For Si2CN4 (Aea2), the question is which biaxial strain in the (001) plane brings the density to 2.172 g/cm³, within 0.007 g/cm³. Runs with PET-OMAD-S in UPET settle it. For this question the available settings are -2, -1, 0, +1 and +2 %, and the answer must be drawn from among them.

The first run, at +2 %, gives 2.142 g/cm³. It helps here to recall that stretching a crystal usually lowers its density. The value obtained so far is too low, so the next run uses 0 %, on the side this indicates, and yields 2.203 g/cm³.

A straight line through the last two points meets the target at about +1.0 %. The nearest available setting, +1 %, yields 2.171 g/cm³. That is within the tolerance, and the search stops here.